### The thickness of a film with (001) faces that gives InCl (Cmcm) a chosen minimum direct gap

The question here is at which thickness of a film with (001) faces the minimum direct gap of InCl (Cmcm) reaches 1.937 eV, within 0.030 eV. It is answered with r2SCAN calculations in GPAW. Calculations for this entry are available only at 6.8, 11.3, 15.8 and 20.3 Å.

The first run, at 11.3 Å, gives 2.111 eV. Since the result is too high and one run cannot indicate the direction, 20.3 Å is tried next, with the result 1.803 eV. Since the target falls between the values found at 11.3 Å and at 20.3 Å, 15.8 Å is tried next. It gives 1.921 eV. The value is close enough to the target of 1.937 eV, which ends the search after three runs.